We looked among 13 crystals of space group P6_3mc for one whose band gap came to 3.71 eV, within 0.10 eV, calculating one candidate after another with r2SCAN in VASP 6.6.1. The calculations started from structures that had already been relaxed with PBE. For each candidate, the mean atomic mass was known beforehand:

```json
[
  {"candidate": "GaPb3PO7", "mean atomic mass (u)": 69.52},
  {"candidate": "AlGa2Bi3", "mean atomic mass (u)": 132.23},
  {"candidate": "TaSiC2", "mean atomic mass (u)": 58.26},
  {"candidate": "NbTlGe2", "mean atomic mass (u)": 110.64},
  {"candidate": "AlGa2Sb3", "mean atomic mass (u)": 88.62},
  {"candidate": "Sr3GaPO7", "mean atomic mass (u)": 39.63},
  {"candidate": "AlGa2P3", "mean atomic mass (u)": 43.23},
  {"candidate": "VAlO4", "mean atomic mass (u)": 23.65},
  {"candidate": "GaAl3N4", "mean atomic mass (u)": 25.84},
  {"candidate": "ZrC", "mean atomic mass (u)": 51.62},
  {"candidate": "AlGa2As3", "mean atomic mass (u)": 65.20},
  {"candidate": "AlGa2N3", "mean atomic mass (u)": 34.74},
  {"candidate": "Be2HgS3", "mean atomic mass (u)": 52.47}
]
```

Among crystals of space group P6_3mc, a higher mean atomic mass had mostly gone together with a smaller band gap in earlier results. The search made use of this.

The calculation for ZrC, the first candidate, gave 0.00 eV.

Too low, and the search moved to a lower mean atomic mass, choosing VAlO4 (23.65 u), which gave 3.65 eV.

The match was close enough to 3.71 eV, and the search among the crystals ended with this one.